Search among crystals of two elements by bulk modulus

Which of 8 crystals of two elements has a bulk modulus of 258 GPa, within 8 GPa, is determined by calculating the bulk modulus for one candidate at a time with PBEsol in Quantum ESPRESSO 7.5.

For each candidate, the volume per atom has been obtained in earlier calculations. The values are as follows.

| candidate | structure | volume per atom (Å³) |
|---|---|---|
| PbS | NiAs type | 26.05 |
| V3Ir | Pm-3n | 13.21 |
| OsSi | P2_13 | 13.33 |
| PtIr3 | Cu3Au type | 14.27 |
| Hf2Cu | I4/mmm | 18.05 |
| InAu3 | Cu3Au type | 17.86 |
| SiS2 | I-42d | 21.69 |
| La2O3 | P-3m1 | 16.01 |

Among crystals of two elements, a larger volume per atom has mostly gone with a lower bulk modulus in earlier results. The choice of candidate is guided by this.

The bulk modulus of SiS2, taken first, comes out as 27 GPa.

As the last value lies below the target, V3Ir, with a smaller volume per atom of 13.21 Å³, follows. It yields 260 GPa.

This result is close enough to 258 GPa, and the crystal is taken as the one sought. In total, two runs were made.